Calculations with PBE+D3 in CP2K 2026.2 are made, candidate by candidate, to find which of 10 films with (100) faces reaches a band gap of 2.735 eV within 0.100 eV.

Listed below is the mean nearest-neighbour distance of every candidate, as known from earlier calculations.

```
candidate	crystal structure	film	mean nearest-neighbour distance (Å)
CuAuSn2(100)	Pnnm	10.5 Å	2.6859
AlNO4(100)	I-4	9.2 Å	1.4160
SnO2(100)	rutile	4.8 Å	2.0491
CaN2(100)	I4/mmm	7.2 Å	1.6302
CuBiTeO(100)	P4/nmm	4.0 Å	2.3037
LaCuSb2(100)	P4/nmm	4.4 Å	2.8035
LaCuSeO(100)	P4/nmm	8.1 Å	2.3518
BAsO4(100)	I-4	4.5 Å	1.5039
Si2Ge3C(100)	Imm2	3.6 Å	2.1208
Bi2SO2(100)	I4/mmm	3.8 Å	2.3047
```

Earlier results for films with (100) faces show that those with a larger mean nearest-neighbour distance mostly have a smaller band gap. For films with (100) faces, this is used to guide the choice. A value of 2.609 eV is calculated for the first candidate, BAsO4(100). With the result too low, AlNO4(100) is calculated next, as its mean nearest-neighbour distance of 1.4160 Å is smaller. The value obtained is 2.742 eV. This result is close enough to 2.735 eV, and the crystal is taken as the one sought. In total, two runs were made.